We wish to determine the biaxial strain in the (001) plane that brings the mean nearest-neighbour distance of Ge (diamond) to 2.472 Å, to within 0.001 Å. The calculations are made in VASP with r2SCAN. It should be kept in mind that runs are possible at 0, +0.5, +1 and +1.5 % and at no other settings.

The first run, at 0 %, gives 2.458 Å. The value so far is too low. We know that stretching a crystal usually moves its atoms apart, so the next setting to try is +1 %. It gives 2.469 Å. A straight line through the last two results reaches the target at about +1.27 %. The nearest available setting is +1.5 %, which gives 2.473 Å. With this result the target is met within the tolerance. In total the search required three runs.